**Finding among crystals of space group P6_3mc a crystal with a target transverse speed of sound**

The exercise asked which of 14 crystals of space group P6_3mc had a transverse speed of sound of 1.82 km/s, within 0.20 km/s. The transverse speed of sound was calculated with PET-MAD-S 1.6 in UPET, one candidate at a time.

Each candidate's mean nearest-neighbour distance had been calculated earlier. The values were as follows.

```
candidate,mean nearest-neighbour distance (Å)
ZrSiC2,1.96
TaGeC2,2.03
HfSiC2,1.96
K6ZnTe4,3.14
Zr2Mo2SiC3,2.26
K6HgTe4,3.22
K6MgTe4,3.19
RbSnAs,2.97
H4NF,1.14
TiNbAlC,2.31
TiSi2C3,1.90
TiSiC2,1.92
NaSnP,2.71
NaCdP,2.65
```

Earlier data on crystals of space group P6_3mc showed a larger mean nearest-neighbour distance mostly paired with a lower transverse speed of sound. The next candidate was chosen with this in mind.

The first candidate was H4NF, whose transverse speed of sound came out as 2.25 km/s. Since the last result was too high, a candidate with a larger mean nearest-neighbour distance was taken. For TiSi2C3 (1.90 Å), 5.94 km/s was obtained. For TiSi2C3, the result went the wrong way despite the rule of thumb. Clearly mean nearest-neighbour distance was not all that mattered, and the search continued. Being too high, the result led to the choice of K6HgTe4, a crystal with a larger mean nearest-neighbour distance of 3.22 Å, which yielded 1.38 km/s. Treating the last two results as lying on a straight line suggested a mean nearest-neighbour distance of about 3.09 Å, so K6ZnTe4, with 3.14 Å, was calculated next, yielding 1.58 km/s. The value lay below the target, so the search moved to a smaller mean nearest-neighbour distance. For RbSnAs, with 2.97 Å, the calculation gave 1.83 km/s. This crystal met the target within the tolerance, and the search ended after five runs.